Calculations with PET-OMat-S in UPET 0.3.1 were used to determine the share of P replaced by As at which MgSiP2 (I-42d) attains a longitudinal speed of sound of 7.118 km/s, within 0.090 km/s. Only the settings 0, 25, 50, 75 and 100 % are accessible in the present set of runs.

We started at 25 %, which gives 6.485 km/s. A second run at 50 %, made because the first value was too low and the direction not yet known, yields 6.011 km/s. On the other side, at 0 %, the next calculation gives 7.135 km/s, the previous step having gone the wrong way. This lies within the tolerance, and the search for 7.118 km/s ended after three runs. Exactly 7.118 km/s would follow at approximately 0.7 %, as interpolated between the runs.